The question was which biaxial strain in the (010) plane brings the volume per atom of Fe2Ni3Pd2Ru (Pmm2) to 12.57 Å³, give or take 0.02 Å³. I answered it with PET-OMat-S runs in UPET 0.3.1. Keep in mind that the settings are limited to -1.5, -0.75, 0, +0.75 and +1.5 %.

I began with a run at 0 %. It came out at 12.68 Å³. So far the value is too high. Since stretching a crystal usually gives it more volume, the next setting should be −1.5 %. It gives 12.45 Å³. A straight line through the two latest results hits the target near −0.72 %. The nearest setting is −0.75 %, and there the result was 12.58 Å³. This lies within the tolerance of the target. The search took three runs.